The task is to pick from 11 crystals that contain ruthenium the one whose Debye temperature is 375.4 K, to within 7.0 K. Each candidate in turn is calculated with MACE-MPA-0, using MACE.

The volume per atom of every candidate is known from earlier calculations. The table lists them.

\begin{tabular}{lr}
\hline
candidate & volume per atom (Å³) \\
\hline
Fe3Ni8Ru (C2/m) & 11.487 \\
NbRuMo (P3m1) & 15.985 \\
Ba2HfRuO6 (P4/mmm) & 14.212 \\
Ni3PtRu3Ge4 (P3m1) & 14.214 \\
AlPtRu (Cmcm) & 14.345 \\
CuRu (C2/m) & 13.002 \\
FeRuPb2O6 (Fm-3m) & 12.711 \\
Ru2SiGe (P2\_1) & 13.947 \\
Al5Co2PtRu2 (P4mm) & 13.013 \\
Ni2Pd2PtRuSi3 (Amm2) & 13.164 \\
LaYRu4As4 (C2/m) & 18.333 \\
\hline
\end{tabular}

In crystals that contain ruthenium, a larger volume per atom tends to come with a lower Debye temperature. Earlier results show this, and it steers the next pick.

1. First comes Ni2Pd2PtRuSi3, with a result of 364.9 K.
2. The value is too low. Next comes CuRu, whose volume per atom is smaller, at 13.002 Å³. It gives 374.1 K.

This crystal fits. No further candidate is needed.